# HfWSe5 (I4mm): control of the volume per atom by variation of the pressure

The pressure at which the volume per atom of HfWSe5 (I4mm) reaches 37.6 Å³, within 0.2 Å³, is determined from calculations with PET-OMat-S in UPET 0.3.1. Runs are possible at 0, 1, 2 and 3 GPa only, and no other settings were considered.

The search is started at 0 GPa, which yields 40.8 Å³. Because pressure lowers the volume per atom, and the current value is too high, the search was moved to 2 GPa. There, 38.7 Å³ was obtained.

A straight line through the last two results reaches the target at about 3.0 GPa. The nearest available setting, 3 GPa, gives 37.5 Å³. This result meets the target within the tolerance. The search was accordingly concluded, three runs having been made in all.

The calculations discussed in this section are collected below, listed in the order in which they were made.

```
pressure (GPa),volume per atom (Å³)
0,40.8
2,38.7
3,37.5
```